At which biaxial strain in the (001) plane does the in-plane stress of TiSiO4 (Cmmm) reach -4.7 GPa, within 0.9 GPa? We answer this with PBEsol calculations in GPAW. No setting other than -2, -1, +1 and +2 % can be sampled.

A first calculation at -2 % returns -9.9 GPa. The value obtained so far is too low. It is known that more stretching needs more tensile stress, so the search moves to -1 % and obtains -4.7 GPa. No further adjustment is required, as this result meets the tolerance.